Here we search for the pressure that gives CdS (wurtzite) a volume per atom of 25.231 Å³, within 0.100 Å³. Each run is a calculation with PET-OMat-S in UPET. The available settings are 0, 2, 4 and 6 GPa, and runs can only be done at these values.

At 0 GPa, the first calculation gives 26.173 Å³. The value so far is too high. Since pressure lowers the volume per atom, the next run uses 2 GPa, and it gives 25.279 Å³. That is close enough to the target of 25.231 Å³, so the search stops here after two runs.